At which biaxial strain in the (001) plane does the maximum atomic spin moment of ZrHf2V (Imm2) reach 2.1 μB, within 0.1 μB? This is answered here by calculations with PBEsol in CP2K. The structures used here come from an earlier relaxation with PBE. For reference, the available settings are -1, -0.5, 0, +0.5 and +1 %, and no others.

A first run is made at 0 %. The result is 1.8 μB. That lies too low. To see how the value responds, a second run follows at +1 %, giving 2.1 μB. This falls within the tolerance, so the search is complete.